## Finding the pressure that gives AlInCu2O4 (P2/m) a chosen volume per atom

For AlInCu2O4 (P2/m), the volume per atom is to be brought to 11.891 Å³ within 0.020 Å³ by choosing the pressure. Runs use MACE-MPA-0 in MACE. The choice is restricted to 0, 1.5, 3 and 4.5 GPa.

At 0 GPa, the first calculation gives 12.272 Å³. 3 GPa is tried next because the value so far is too high and pressure lowers the volume per atom. The result is 12.013 Å³.

The last two runs, joined by a straight line, point to about 4.4 GPa. The run is made at 4.5 GPa, the nearest setting, and gives 11.895 Å³. That meets the target of 11.891 Å³ within the tolerance, so no further runs are needed.